Target: longitudinal speed of sound equal to 6.3 km/s within 0.2 km/s, among 14 crystals with the fcc structure. Method r2SCAN, code GPAW, one candidate per run.

Known mean nearest-neighbour distances from earlier calculations, per candidate:

| candidate | mean nearest-neighbour distance (Å) |
|---|---|
| Pt | 2.7930 |
| Ir | 2.7200 |
| Zr | 3.2045 |
| Ti | 2.9046 |
| Pd | 2.7705 |
| Hf | 3.1724 |
| Ni | 2.4617 |
| Ag | 2.9067 |
| Ru | 2.6811 |
| Au | 2.9306 |
| Mn | 2.4591 |
| Cu | 2.5377 |
| Al | 2.8248 |
| Rh | 2.7025 |

Among crystals with the fcc structure, a larger mean nearest-neighbour distance has mostly gone with a lower longitudinal speed of sound in earlier results, so the search uses that.

1. I started with Ag. Result: 3.7 km/s.
2. Too low. Moving to a smaller mean nearest-neighbour distance, I ran Ni (mean nearest-neighbour distance 2.4617 Å) and got 6.3 km/s.

That is close enough to 6.3 km/s to be within the tolerance, so this crystal is the one sought.